A hunt through films with (001) faces that contain carbon for a given work function

There are 10 films with (001) faces that contain carbon to choose from. We want one with a work function of 3.78 eV, give or take 0.05 eV. Each candidate is calculated in turn with PBEsol in GPAW. The mean nearest-neighbour distance of every candidate is already known from earlier calculations. Here they are.

```json
[
  {"candidate": "ZrHf2C3(001)", "crystal structure": "Immm", "film": "19.6 Å", "mean nearest-neighbour distance (Å)": 2.272},
  {"candidate": "HfC(001)", "crystal structure": "rock salt", "film": "9.2 Å", "mean nearest-neighbour distance (Å)": 2.261},
  {"candidate": "HfTa2C3(001)", "crystal structure": "Cmcm", "film": "6.7 Å", "mean nearest-neighbour distance (Å)": 2.174},
  {"candidate": "Ni3B2C(001)", "crystal structure": "–", "film": "9 Å, C at the surface", "mean nearest-neighbour distance (Å)": 1.879},
  {"candidate": "ZrVC2(001)", "crystal structure": "–", "film": "9 Å, V at the surface", "mean nearest-neighbour distance (Å)": 2.062},
  {"candidate": "LaC2(001)", "crystal structure": "I4/mmm", "film": "6.5 Å", "mean nearest-neighbour distance (Å)": 1.691},
  {"candidate": "ZrMoC2(001)", "crystal structure": "–", "film": "9 Å, Mo at the surface", "mean nearest-neighbour distance (Å)": 2.110},
  {"candidate": "Hf3Nb2C5(001)", "crystal structure": "–", "film": "12 Å, Nb at the surface", "mean nearest-neighbour distance (Å)": 2.177},
  {"candidate": "VC(001)", "crystal structure": "rock salt", "film": "16.5 Å", "mean nearest-neighbour distance (Å)": 2.022},
  {"candidate": "Ta2NbV2C5(001)", "crystal structure": "Immm", "film": "7.7 Å", "mean nearest-neighbour distance (Å)": 2.119}
]
```

A rule of thumb guides the next pick. In earlier results for films with (001) faces that contain carbon, those with a larger mean nearest-neighbour distance mostly have a smaller work function.

1. We start with VC(001). The result is 4.33 eV.
2. That is too high. So the next crystal should have a larger mean nearest-neighbour distance. We pick Hf3Nb2C5(001), with 2.177 Å. It gives 3.79 eV.

The answer is Hf3Nb2C5(001). Its result, 3.79 eV, meets the target after two runs.